The task: find the share of Be replaced by Mn at which BeSe (zinc blende) has a Young's modulus of 45.54 GPa, within 5.00 GPa. We use PBEsol in VASP for each run. The calculations can be done at 0, 25, 50, 75 and 100 %. No other settings are available.

At 0 %, the first run gives 131.45 GPa. The first run sat at one end of the settings, and the value was too high. There is nowhere to go but the other way. So the next run uses 50 %, which gives 62.89 GPa. That step went the right way, but not far enough. The next run is at 100 %, further on. It gives 32.44 GPa. Draw a straight line through the last two results. It hits the target near 78 %. We run at 75 %, the closest setting we have, and get 46.60 GPa. That is within the tolerance, so the search stops here.